Which of 9 crystals that contain caesium has a band gap of 1.328 eV, within 0.200 eV? To answer this, we run rSCAN calculations in GPAW 26.7.0, one candidate at a time. For the geometry, we rely on a prior relaxation with PBE. For every candidate, the mean atomic mass is already known. The table shows these values.

| candidate | structure | mean atomic mass (u) |
|---|---|---|
| Cs2CaHgF6 | Fm-3m | 62 |
| CsCl | rock salt | 84 |
| CsK3Cl4 | Pm-3m | 49 |
| Cs2LiLaCl6 | Fm-3m | 62 |
| Cs2SnI3Cl3 | Fmm2 | 97 |
| CsCaF3 | cubic perovskite | 46 |
| Cs2SnPbI6 | P4/m | 135 |
| Cs2BrCl | P4mm | 95 |
| CsYCdTe2Se | Cmcm | 111 |

For crystals that contain caesium, earlier results link a higher mean atomic mass to a smaller band gap in most cases, and this guides the choice. We start with Cs2BrCl, whose band gap comes out at 5.085 eV. Since the last value is too high, the next candidate is Cs2SnPbI6, with a higher mean atomic mass of 135 u. We obtain 1.222 eV. That is close enough to 1.328 eV, and the search ends with this crystal.